## Search among crystals of space group R-3c that contain oxygen for a given band gap

Among 11 crystals of space group R-3c that contain oxygen, a crystal with a band gap of 3.66 eV is sought, within a tolerance of 0.20 eV. Each candidate is calculated in turn, with PBE in VASP. From previous calculations, the following values of the formation energy are known for the candidates.

```
candidate  formation energy (eV/atom)
CaCO3                          -2.308
LiBiO3                         -1.206
LaLuO3                         -3.544
V2O3                           -2.292
Sr3MgPtO6                      -2.270
InBO3                          -2.050
LuScO3                         -3.400
YAlO3                          -3.309
NaSr3SbO6                      -2.365
GaBO3                          -2.112
Ca4HfO6                        -3.053
```

Previous results for crystals of space group R-3c that contain oxygen point to an opposing tendency, namely that a higher formation energy mostly accompanies a smaller band gap. This informs the choice.

1. The search began with LiBiO3. Its band gap came out as 0.55 eV.
2. The result falls short of the target. The next candidate is therefore NaSr3SbO6, whose formation energy is lower at -2.365 eV/atom. Its result was 2.89 eV.
3. As the value is too low, the search moved to a lower formation energy, choosing Ca4HfO6 (-3.053 eV/atom). The calculation gave 3.73 eV.

This identifies the crystal in question, and no further candidates were examined.